**Share of Ti replaced by Sc required for a target density of states near the Fermi level in TiSi (Pnma)**

The aim was a density of states near the Fermi level of 0.46 states/eV per atom for TiSi (Pnma), with a tolerance of 0.01 states/eV per atom, reached by varying the share of Ti replaced by Sc. All runs were done in SIESTA 5.4.2 at the RPBE level. The calculations used structures previously relaxed with PBE. Runs were available for 0, 6.25, 12.5 and 25 %, and only for these.

The first run, at 0 %, gave 0.42 states/eV per atom.

The first run used a setting at one end of the range and gave a value that was too low. The search therefore moved to the only side left and tried 12.5 %, which gave 0.46 states/eV per atom. The result lay within the tolerance of the target, so no further runs were made.